**The band gap of crystals of space group R-3 and a search for a target value**

Which of 8 crystals of space group R-3 has a band gap of 2.641 eV, within 0.080 eV? We calculate the band gap with vdW-DF-C09 in SIESTA, one candidate at a time.

Earlier calculations give the formation energy of each candidate. Here they are.

| candidate | formation energy (eV/atom) |
|---|---|
| La2ScAlO6 | -3.76 |
| Li2NbSbO6 | -2.26 |
| Li2TaSbO6 | -2.33 |
| MnFeBi2O6 | -1.52 |
| Ba2LaSbO6 | -2.94 |
| Li2VSbO6 | -2.09 |
| Ba2LaTaO6 | -3.52 |
| Li2SbPO6 | -1.87 |

Earlier results for crystals of space group R-3 link the two properties the opposite way: a higher formation energy mostly comes with a smaller band gap. This holds for crystals of space group R-3, and we use it to guide the choice.

First up is MnFeBi2O6, with a band gap of 0.000 eV.

This is too low, so we go to a crystal with a lower formation energy. That is Ba2LaTaO6, with -3.52 eV/atom. Its result is 3.610 eV.

The linear estimate from the last two results is a formation energy of about -2.98 eV/atom. Ba2LaSbO6, at -2.94 eV/atom, is the nearest one left. Its result is 3.533 eV.

The result is too high. We move to a higher formation energy and take Li2TaSbO6 (-2.33 eV/atom). It gives 2.615 eV.

So the search ends here, after four runs. This is the crystal we wanted.